Mean nearest-neighbour distance among crystals of three elements

Which of 8 crystals of three elements has a mean nearest-neighbour distance of 2.16 Å, within 0.04 Å? The mean nearest-neighbour distance is calculated with PBE in Quantum ESPRESSO, one candidate at a time.

Each candidate's mean atomic mass is already available. The table shows it:

```
candidate         mean atomic mass (u)
Hg2B2O5 (P-1)                       56
Ti3Mo3Si5 (Cm)                      52
GeFe2O4 (I-42m)                     35
La2CdS4 (I-42d)                     74
NiPdSi2 (P2_1/m)                    55
LaFe4P12 (Im-3)                     43
Co2NiPt (P4mm)                      93
NaYBi (I4/mmm)                     107
```

For crystals of three elements, mean atomic mass and mean nearest-neighbour distance mostly rise together in earlier results. A higher mean atomic mass thus points to a larger mean nearest-neighbour distance. This rule is limited to crystals of three elements. For the first candidate, Ti3Mo3Si5, the mean nearest-neighbour distance is 2.46 Å. The result is above the target, so we pick a crystal with a lower mean atomic mass. This is GeFe2O4, with 35 u. It yields 1.85 Å. A straight line through the last two results puts the target at a mean atomic mass of about 44 u. Of the remaining candidates, LaFe4P12 comes nearest, at 43 u. It gives 2.30 Å. The range from 35 u to 43 u is where the wanted mean atomic mass should lie. That range follows from the results so far and the rule that guided the search. It contains no untried candidate. The closest result was 2.30 Å, for LaFe4P12. The search ends here without a match.